We determine the strain along [001] under uniaxial stress at which the volume per atom of TaRuO4 (P2_1/c) reaches 10.650 Å³ to within 0.007 Å³, using MACE-MPA-0 calculations in MACE 0.3.16. The search is restricted to the discrete settings 0, +1.2, +2.4 and +3.6 %.

At 0 %, the first run returns 10.555 Å³. The present value is too low. Because stretching a crystal usually gives it more volume, the appropriate next setting is +1.2 %, and this yields 10.601 Å³. A straight line through the last two runs reaches the target at approximately +2.5 %. The nearest available setting, +2.4 %, gives 10.647 Å³. Agreement with 10.650 Å³ is thus achieved within the tolerance, concluding the search after three runs.